### Matching a target maximum zone-centre phonon frequency without LO shift within crystals that contain antimony

Which of 11 crystals that contain antimony has a maximum zone-centre phonon frequency without LO shift of 777 cm⁻¹, within 10 cm⁻¹? We calculate the maximum zone-centre phonon frequency without LO shift one candidate at a time with SevenNet-0 in SevenNet.

Earlier calculations provide the mean nearest-neighbour distance of each candidate, listed below.

| candidate | mean nearest-neighbour distance (Å) |
|---|---|
| AlGaSbAs (Pmm2) | 2.552 |
| SbPO4 (Cmmm) | 1.798 |
| GaIn6Sb7 (R3m) | 2.834 |
| In5SbP2N2 (R3m) | 2.368 |
| Al2Ga5SbAs6 (R3m) | 2.490 |
| Ba4Sb3 (I-43d) | 3.496 |
| Al6SbAs2P3 (C2) | 2.423 |
| BiSb (R3m) | 3.041 |
| Ca2SbF (P4/mmm) | 2.653 |
| Al4SbAsP2 (Pmm2) | 2.432 |
| AlInSbAs (Pm) | 2.603 |

The choice follows a trend from earlier results for crystals that contain antimony: where the mean nearest-neighbour distance is larger, the maximum zone-centre phonon frequency without LO shift is mostly lower.

The search begins with AlGaSbAs. Its maximum zone-centre phonon frequency without LO shift is 302 cm⁻¹. We are below the target and move to a smaller mean nearest-neighbour distance: SbPO4, at 1.798 Å, yields 776 cm⁻¹. This crystal is the one the search looks for, so it ends here.